We want to find, among 11 crystals that contain magnesium, one with a formation energy of −2.53 eV/atom give or take 0.07 eV/atom. Each candidate is calculated in turn using Quantum ESPRESSO 7.5 with PBEsol.

For reference, the candidates and their volumes per atom from earlier calculations are:

```
candidate,volume per atom (Å³)
Mg2ZnCdSe2S2 (Cmm2),23.851
CaMgSc4Se8 (F-43m),25.509
Mg2Cu2SeS3 (P3m1),20.346
MgCdHgS3 (P3m1),24.236
Mg5ZnO6 (Cmmm),9.420
MgSnN2 (R3m),14.075
Mg4SiPbO8 (F-43m),10.777
Mg2VFeO6 (P4/mmm),10.027
CaMgO2 (R-3m),11.427
Mg2ZnO3 (I4/mmm),9.488
Mg3Zn2CdSe6 (P3m1),25.185
```

Earlier results for crystals that contain magnesium show that those with a larger volume per atom mostly have a higher formation energy. This guides which candidate to try next.

1. For CaMgSc4Se8, the first candidate, we get −1.63 eV/atom.
2. That is too high, so we move to a crystal with a smaller volume per atom: Mg2Cu2SeS3, at 20.346 Å³. It gives −0.72 eV/atom.
3. This did not go as the rule of thumb suggested: Mg2Cu2SeS3 took us further from the target, so there is more to it than the volume per atom. We need to come down, so we try Mg5ZnO6, whose volume per atom of 9.420 Å³ is smaller. The calculation gives −2.55 eV/atom.

That matches −2.53 eV/atom within the tolerance, so this crystal is the one, found after three runs.